Using SIESTA 5.4.2 with LDA, I determine at which pressure the minimum direct gap of Mg2ZnCdO4 (R-3m) is 2.27 eV, to within 0.02 eV. The protocol allows runs at 0, 5, 10 and 15 GPa and at no other settings.

The first run, at 5 GPa, gives 2.14 eV. Too low so far. Since a single point does not tell me the direction, I run at 0 GPa as well and obtain 2.01 eV. From a straight line through the last two results, I expect the target near 10.0 GPa. At 10 GPa, the nearest setting I can use, the result is 2.26 eV. That meets the target of 2.27 eV within the tolerance, and the search ends after three runs.

All runs described so far are summarized below in the order in which I carried them out.

| pressure (GPa) | minimum direct gap (eV) |
|---|---|
| 5 | 2.14 |
| 0 | 2.01 |
| 10 | 2.26 |